Among 10 crystals that contain boron, one with a Fermi velocity of 8.72 ×10⁵ m/s is sought. The tolerance is 0.20 ×10⁵ m/s. Candidates are calculated one after the other with PBE in Elk 10.4.9. The structures used here come from an earlier relaxation with PBEsol.

The mean atomic mass needs no calculation here. The known values are listed below.

| candidate | structure | mean atomic mass (u) |
|---|---|---|
| TaB2 | P6/mmm | 67.5 |
| NbB2 | P6/mmm | 38.2 |
| Ir2B | antifluorite | 131.8 |
| VB2 | P6/mmm | 24.2 |
| W2SiB | P-6m2 | 101.6 |
| BN | WC type | 12.4 |
| HfB | rock salt | 94.7 |
| BP | rock salt | 20.9 |
| MgB2 | P6/mmm | 15.3 |
| InBSbAs | Pmm2 | 80.6 |

Among crystals that contain boron, a higher mean atomic mass mostly goes with a lower Fermi velocity. Earlier results show this. The choice of candidate follows from it.

1. The opening candidate is MgB2, with a result of 8.37 ×10⁵ m/s.
2. The result is below the target. So a crystal with a lower mean atomic mass comes next: BN, at 12.4 u. It yields 8.80 ×10⁵ m/s.

That is the crystal looked for. No further candidates are needed.